# The transverse strain of Pb4Te3Se (Pm-3m) as a function of strain along [110] under uniaxial stress, and where it meets the target

We want to find the strain along [110] under uniaxial stress at which Pb4Te3Se (Pm-3m) has a transverse strain of 0.69 %, within 0.07 %. The runs are done with PBEsol, using VASP. It is worth stating the constraint explicitly: the only settings available for runs are -2, -1, +1 and +2 %.

A first run at +1 % yields -0.35 %. The value so far is too low. Since a crystal that is stretched in one direction usually shrinks across it, the next setting should lie on the side this indicates, and so we take -1 %, which gives 0.34 %.

A linear estimate from the last two runs puts the target at roughly -2.0 %. The nearest setting is -2 %, which gives 0.67 %. With this the target of 0.69 % is reached within the tolerance, and the search ends after three runs.